**Controlling the lattice parameter a of TiCu4S4 (I-42m) by pressure**

For TiCu4S4 (I-42m), we seek the pressure at which the lattice parameter a comes to 5.2427 Å within 0.0100 Å, using PBEsol calculations in Quantum ESPRESSO. Calculations are available only at 0, 5, 10 and 20 GPa, so the answer must be chosen from these settings.

In the first run, at 0 GPa, the value obtained is 5.3481 Å.

Because pressure usually shortens the lattice parameters, a value that is too high calls for a move to 10 GPa. That setting gives 5.2043 Å.

A straight line through the last two runs reaches the target near 7.3 GPa. The nearest available setting, 5 GPa, gives 5.2680 Å.

Neither 5 GPa nor 10 GPa reaches 5.2427 Å within the tolerance, although their results enclose it and the two settings are neighbours. The better of them is 5 GPa, giving 5.2680 Å. A straight line between their results meets the target at about 7.0 GPa.